The question is which of 9 crystals of four elements has a minimum direct gap of 2.816 eV, within 0.100 eV. We calculate the minimum direct gap for one candidate at a time, with WC in SIESTA 5.4.2. We took the crystal structures from an earlier relaxation with PBE. We already know the mean atomic mass of all candidates, as listed here.

```
candidate	mean atomic mass (u)
YScSi2O7 (C2/m)	27
Ba2ZrSi2O8 (P4bm)	42
Ba2NbInO6 (P4/mmm)	58
ZrSnPb2O6 (P4/mmm)	72
ZrTiPb2O6 (I4/m)	65
Ba4Sn5PbO15 (P4/mmm)	64
GaInAsP (P-4m2)	73
Sr2ZrTiO6 (I4/m)	41
Sc2Al3BN6 (Cm)	22
```

Among crystals of four elements, a higher mean atomic mass mostly goes with a smaller minimum direct gap, as earlier results show. We use this to choose which candidate to calculate. For Ba2ZrSi2O8, the first candidate, the minimum direct gap is 4.556 eV. Too high. The next candidate should have a higher mean atomic mass, so we take Ba4Sn5PbO15, whose mean atomic mass is 64 u. Result: 0.778 eV. The last two results, on a straight line, point to a mean atomic mass of roughly 52 u. Among those left, Ba2NbInO6 is closest (58 u). Result: 1.344 eV. After three runs, the search comes to an end without finding the crystal. With a target of 2.816 eV, the results and the guiding rule narrow the mean atomic mass to the range from 42 u to 58 u. None of the candidates not yet computed lies inside it. The result closest to the target was that of Ba2NbInO6, at 1.344 eV.